Using MACE-MPA-0 in MACE, runs at several settings of the biaxial strain in the (001) plane are made until the strain normal to the plane of La2Lu2N3F3 (Pm) lies within 0.2 % of 1.2 %. The available settings are limited to -2, -1, +1 and +2 %.

We start at +2 %, which gives -2.1 %. The value so far is too low. Since a crystal that is stretched in a plane usually gets thinner across it, the next setting is -1 %, which gives 1.2 %. This meets the target of 1.2 % within the tolerance, and no further runs are needed.